Using SevenNet 0.13.0 and SevenNet-l3i5, we search for the share of Ni replaced by Cu at which Co3Ni5 (P2/m) reaches a Poisson's ratio of 0.3477 within 0.0040. Calculations are available only at the following settings: 0, 20, 60, 80 and 100 %.

Starting at 60 %, the calculation yields 0.3320. This is too low. With one point we cannot tell which way to go, so a second run is made at 0 %. It gives 0.2927. A straight line through the last two runs reaches the target at about 84 %. The nearest available setting is 80 %, which gives 0.3454. We have reached the target of 0.3477 within the tolerance, so we stop.